Among 12 crystals that contain barium, one with a net spin moment per atom of 0.60 μB, within 0.02 μB, is sought. Candidates are calculated one at a time with PBE in GPAW 26.7.0. For each candidate, the volume per atom is known from earlier calculations:

| candidate | volume per atom (Å³) |
|---|---|
| Ba3CaMn4O12 (P-3m1) | 12.824 |
| Ba2ZnReO6 (Fm-3m) | 13.706 |
| Ba2MnCrO6 (P-3m1) | 13.867 |
| BaVSe3 (P6_3/mmc) | 25.590 |
| Ba2TaRuO6 (Fm-3m) | 13.624 |
| BaCo2As2 (I4/mmm) | 20.010 |
| Ba2HfMnO6 (P4/mmm) | 13.754 |
| Ba3SrMn4O12 (P-3m1) | 12.966 |
| Ba2CuS3 (P-6) | 35.512 |
| BaSr2Ru3O9 (P4/mmm) | 12.705 |
| Ba2CaOsO6 (Fm-3m) | 15.009 |
| Ba2FeMoO6 (Fm-3m) | 13.511 |

Among crystals that contain barium, a larger volume per atom mostly goes with lower values of net spin moment per atom, according to earlier results. The search uses this.

1. For Ba2TaRuO6, the first candidate, the net spin moment per atom is 0.10 μB.
2. Too low. Moving to a smaller volume per atom, the next candidate is Ba3CaMn4O12 (12.824 Å³), which yields 0.60 μB.

That meets the target of 0.60 μB, and the search stops after two runs.